Which of 13 films that contain germanium has an ionisation energy of 8.4 eV, to within 0.2 eV? We calculate the ionisation energy one candidate at a time with r2SCAN+rVV10 in VASP. We took the structures as relaxed with PBEsol and did not relax them again. Here are the band gaps of the candidates, from calculations done before.

| candidate | crystal structure | film | band gap (eV) |
|---|---|---|---|
| SiGeO4(010) | Cmmm | 9.2 Å | 2.57 |
| SiGe(110) | zinc blende | 5.9 Å, H-capped | 1.75 |
| TiGe2O6(001) | C2 | 17.3 Å | 4.20 |
| Sr2Ca2SiGe(100) | Pmn2_1 | 9.8 Å | 0.41 |
| Ge3TeSeS(010) | Cm | 4.0 Å | 1.16 |
| Ge4SnTe5(010) | Cm | 4.2 Å | 0.47 |
| Al2Ge2O7(001) | C2/c | 13.7 Å | 4.03 |
| GeSnTeS(11-20) | R3m | 8.3 Å | 0.80 |
| Ge2SnSe2S(11-20) | P3m1 | 5.9 Å | 0.54 |
| GeTe(100) | – | 12 Å, Ge at the surface | 0.38 |
| GeSnTeSe(11-20) | R3m | 8.4 Å | 0.73 |
| Si2GeSn(11-20) | R3m | 8.2 Å, H-capped | 1.40 |
| MgTi2GeO6(0001) | – | 9 Å, Ge at the surface | 2.73 |

For films that contain germanium, earlier results suggest that the band gap and the ionisation energy tend to rise together. That helps in choosing which candidate to try.

The first candidate is Ge4SnTe5(010), and its ionisation energy comes out as 4.4 eV. Since the value is too low, we move to Al2Ge2O7(001), which has a larger band gap (4.03 eV). The result is 8.3 eV. So this is the crystal that matches the target of 8.4 eV, and the search ends.